# The density across crystals of space group P-3m1: a search for a set value

This search looks for a crystal with a density of 7.4 g/cm³, within 0.4 g/cm³, among 9 crystals of space group P-3m1. Each candidate is calculated separately with r2SCAN as implemented in VASP. Known values of the mean atomic mass are available for all candidates and are given in the following table.

| candidate | mean atomic mass (u) |
|---|---|
| GaAuS2 | 82.70 |
| Ta2WC3 | 96.96 |
| Ca2SiO4 | 24.61 |
| Ti4W5 | 123.41 |
| Ti2CN4 | 23.40 |
| CsRbI2 | 118.04 |
| GaInAg2O4 | 58.03 |
| Rb2ZnCuCl6 | 51.26 |
| MgZn2Se2S | 57.51 |

Earlier results show that for crystals of space group P-3m1 the density is mostly higher when the mean atomic mass is higher. The choice of candidates follows this trend.

Starting with Ta2WC3, the calculated density is 14.8 g/cm³. The result is too high. The next candidate therefore has a lower mean atomic mass: Ca2SiO4, at 24.61 u, which gives 3.1 g/cm³. From the last two results, a linear estimate locates the target at a mean atomic mass of about 51.20 u. Rb2ZnCuCl6, at 51.26 u, is the closest candidate left and gives 3.4 g/cm³. This is below the target, so a crystal with a higher mean atomic mass is taken next: GaAuS2, with a mean atomic mass of 82.70 u. It gives 7.7 g/cm³. This meets the target within the tolerance, and the crystal sought is thus identified.